Target: a lattice parameter a of 12.0433 Å for AlCu (C2/m), within 0.0070 Å, reached by adjusting the share of Cu replaced by Zn. Method: PET-OMAD-S, in UPET. We can perform runs at 0, 6.67, 10 and 20 %, but at no other settings.

The first run, at 0 %, gives 11.9721 Å. The starting setting was the most extreme one available, and the value it produced was too low. It follows that the answer must lie among the settings on one side only. The next step therefore takes 6.67 %, with the result 12.0211 Å. A linear estimate from the last two points puts the target near 9.7 %, so the run is made at 10 %, the closest setting available, and gives 12.0415 Å. The deviation from the target is now within the tolerance. The search therefore ends after three runs.